**Finding the pressure that gives HfTiO4 (I-4m2) a set mean nearest-neighbour distance**

The task: find the pressure that gives HfTiO4 (I-4m2) a mean nearest-neighbour distance of 2.0076 Å, within 0.0020 Å. We calculate with revPBE in SIESTA 5.4.2. We restrict the search to the settings we can compute, which are 0, 3, 6 and 12 GPa.

The first run, at 6 GPa, gives 1.9867 Å.

Physics points the way here: pressure usually brings the atoms closer together. With the value too low, we pick 0 GPa. The result is 2.0079 Å.

The result is within the tolerance, so no further run is needed.